### Tuning Hg2TeO3 (Pma2) to a wanted band gap by varying the pressure

At what pressure does Hg2TeO3 (Pma2) reach a band gap of 2.03 eV, to within 0.02 eV? Calculations with r2SCAN+D3(BJ) in GPAW can settle this. The settings available are 0, 0.5, 1, 1.5 and 2 GPa. No other values can be run.

At 0 GPa the result is 2.27 eV.

Too high on the first try, and that try was already at one end of the range. So the remaining candidates all lie on one side, and the next run uses 0.5 GPa, giving 2.19 eV.

Fitting a straight line to the last two runs suggests 1.50 GPa. The closest setting on offer is 1.5 GPa, and the result is 2.00 eV.

Between 0.5 GPa and 1.5 GPa the value crosses the target, so 1 GPa is next. It comes out at 2.09 eV.

Between 1 GPa and 1.5 GPa the result passes through 2.03 eV, yet both land outside the tolerance. There is no setting in between to try. Of the two, 1.5 GPa comes closer, giving 2.00 eV. Interpolating linearly, the target would be reached at roughly 1.33 GPa.